Calculations with LDA, run in CP2K, are used here to find the biaxial strain in the (001) plane that brings the volume per atom of ZnPbP2 (I-42d) to 22.804 Å³ within 0.030 Å³. The calculations can only be run at a fixed set of settings: 0, +1, +2 and +3 %.

Starting at 0 %, the calculation gives 22.554 Å³. It is well established that stretching a crystal usually gives it more volume. Given that the current value is too low, +1 % is the natural next choice, and it yields 22.785 Å³. Close enough: the search is complete.